Which biaxial strain in the (0001) plane brings the in-plane stress of BN (P6_3/mmc) to 4.7 GPa, within 1.0 GPa? Calculations with rVV10 in the unnamed code can answer this. The available settings are limited to -1, -0.5, +0.5 and +1 %, so the answer has to be taken from among these.

At -0.5 %, the calculation gives -5.4 GPa.

At this point the result is too low. It is known that more stretching needs more tensile stress, so the search moves to +0.5 %. This gives 5.1 GPa. This lies within the tolerance, so the search ends here.